## Selecting among point defects in crystals that contain titanium by change in volume per atom

Using PBE+D3(BJ) in VASP, the change in volume per atom was computed candidate by candidate to find, among 9 point defects in crystals that contain titanium, one at 2.301 % within 0.200 %. Values of the distance to the site's neighbours from earlier calculations were available for all candidates and are given below.

\begin{tabular}{lrrr}
\hline
candidate & crystal structure & defect & mean distance to neighbours (Å) \\
\hline
TiSnS4 & P-3m1 & Cl-doped, cell of 24 atoms & 2.579 \\
TiPtTe2Se2 & P3m1 & 8.33\% Bi & 2.742 \\
LiTi3S6 & P-3m1 & Cl-doped, cell of 30 atoms & 2.544 \\
Ti2Sn2SeS7 & P3m1 & Al-doped, cell of 36 atoms & 2.420 \\
ZrTiSe2S2 & P3m1 & 25\% As, −3\% biaxial strain in the (0001) plane & 2.785 \\
TiSn2S6 & C2/m & Al-doped, cell of 27 atoms & 2.437 \\
TiPtSe4 & P-3m1 & Sb-doped, cell of 24 atoms & 2.738 \\
HfTiSe4 & P-3m1 & Zr-doped, cell of 24 atoms & 2.667 \\
TiS2 & CdI2 type & P-doped, +1.5\% biaxial strain in the (0001) plane, cell of 27 atoms & 2.448 \\
\hline
\end{tabular}

Earlier results for point defects in crystals that contain titanium showed that those with a larger distance to the site's neighbours mostly had a larger change in volume per atom. This trend guided the choice of candidates.

For P-doped TiS2, calculated first, the change in volume per atom came out as -1.101 %. The value lay below the target, and the search moved to a larger distance to the site's neighbours. The candidate Sb-doped TiPtSe4, with a distance to the site's neighbours of 2.738 Å, gave 2.554 %. The result exceeded the target, so a candidate with a smaller distance to the site's neighbours was calculated next. For Zr-doped HfTiSe4, with 2.667 Å, the result was 2.267 %. This value fell within the tolerance, so the crystal was accepted and the search was concluded.